Calculations with r2SCAN in VASP search 12 crystals that contain zirconium for a formation energy of −1.6724 eV/atom, within 0.0600 eV/atom. One candidate is calculated at a time. For each candidate, the mean nearest-neighbour distance was calculated earlier. These values appear below.

| candidate | structure | mean nearest-neighbour distance (Å) |
|---|---|---|
| Zr2SnC | P6_3/mmc | 2.5119 |
| ZrHf3Mo2N6 | R3 | 2.2417 |
| ZrWSiGe | Pmm2 | 2.5596 |
| ZrTiPb2O6 | P4mm | 2.0427 |
| Zr3Ti3C2N4 | Cm | 2.1826 |
| ZrVN2 | P4/mmm | 2.2178 |
| ZrNbWC3 | P3m1 | 2.2345 |
| ZrTa2C3 | C2/c | 2.2438 |
| ZrTiS4 | C2/m | 2.4058 |
| ZrTa2N3 | P-3m1 | 2.2119 |
| ZrHf3Se8 | Pmmm | 2.7863 |
| Zr4Ti4Ag3Hg | I4mm | 2.8711 |

In crystals that contain zirconium, the mean nearest-neighbour distance and the formation energy mostly rise together, as earlier results show. Those with a larger mean nearest-neighbour distance thus tend to have a higher formation energy. This guided the search. First, ZrTiPb2O6 is tried. It gives a formation energy of −2.6715 eV/atom. The value is too low. The search moves to a larger mean nearest-neighbour distance. ZrTiS4, with 2.4058 Å, gives −1.5112 eV/atom. This lies above the target. A smaller mean nearest-neighbour distance is needed. ZrHf3Mo2N6 has 2.2417 Å and gives −1.2220 eV/atom. ZrHf3Mo2N6 does not follow the rule of thumb. Its result lies further from the target. Other factors besides the mean nearest-neighbour distance play a part. The search continues. To bring the value down toward the target, Zr3Ti3C2N4 was taken next for its smaller mean nearest-neighbour distance of 2.1826 Å. The result was −1.6520 eV/atom. This crystal is the one sought. The search needed four runs in total.